## Search of crystals that contain boron for a set value of bulk modulus

Which of 12 crystals that contain boron has a bulk modulus of 124.22 GPa, within 10.00 GPa? To answer this, the bulk modulus is calculated for one candidate at a time with MACE-MPA-0 in MACE. The table below gives the volume per atom of each candidate, taken from earlier calculations.

| candidate | structure | volume per atom (Å³) |
|---|---|---|
| In5BN6 | R3 | 13.7 |
| Be3B2O6 | P4_2/mnm | 7.0 |
| VMoB4 | Pmmm | 8.3 |
| B2CS | I-42d | 9.2 |
| Ba3GeSnB6O16 | P1 | 12.8 |
| AlInBAs3 | P3m1 | 22.3 |
| ZrCdB2O6 | R-3 | 11.4 |
| Cr2AlB | P6_3/mmc | 11.5 |
| WB2 | P6/mmm | 8.8 |
| FeNiW4B4 | C2/m | 10.4 |
| NbMoB4 | Pmmm | 9.1 |
| Fe2CoNiB2 | Fmm2 | 8.9 |

The choice is guided by earlier results for crystals that contain boron: within that group, those with a larger volume per atom mostly show a lower bulk modulus. The first calculation, for B2CS, yields 201.92 GPa. The result is above the target, which points to a crystal with a larger volume per atom. Ba3GeSnB6O16, whose volume per atom is 12.8 Å³, gives 66.00 GPa. Joining the last two results by a straight line gives a volume per atom of about 11.3 Å³ for the target. ZrCdB2O6, with 11.4 Å³, is the closest of those remaining and gives 124.81 GPa. This crystal matches the target within the tolerance and is the one sought.